Aim: find the pressure at which CoNi3SiGe (P3m1) has a volume per atom of 10.77 Å³, within 0.02 Å³. Method: PBEsol, run in VASP. The choice is restricted to 0, 3, 6 and 9 GPa.

First run at 9 GPa: the result is 10.52 Å³. So far the result is too low. It is known that pressure lowers the volume per atom. The search therefore moves to 6 GPa, which gives 10.65 Å³. A straight line through the last two runs reaches the target at about 3.2 GPa. The nearest available setting, 3 GPa, gives 10.78 Å³. That is within the tolerance, so the search ends here.